**Finding a target elastic constant C13 among crystals of space group P-6m2**

Target: an elastic constant C13 of 147 GPa, within 5 GPa, among 9 crystals of space group P-6m2. Calculations are PET-MAD-S 1.6 in UPET, one candidate per run.

The mean nearest-neighbour distance for every candidate is known from previous runs. Here they are:

```
candidate,mean nearest-neighbour distance (Å)
La2ZrS2N2,2.50
Mo2SiP,2.46
InAg4Ge,2.78
ZrNbRuC,2.37
Zr2TiNbN4,2.21
Pt4Si3Ge3,2.50
VWN2,2.12
BaLu2Hf,3.27
K2ZnCdBi2,3.12
```

For crystals of space group P-6m2, earlier results suggest that when the mean nearest-neighbour distance is larger, the elastic constant C13 is mostly lower. That guides my next pick.

1. For BaLu2Hf, the first candidate, the result is 17 GPa.
2. Below target. Next candidate: Zr2TiNbN4, mean nearest-neighbour distance 2.21 Å, which is smaller. It gives 92 GPa.
3. Too low. I moved to VWN2, whose mean nearest-neighbour distance is smaller (2.12 Å), and got 149 GPa.

Close enough to 147 GPa. This is the one.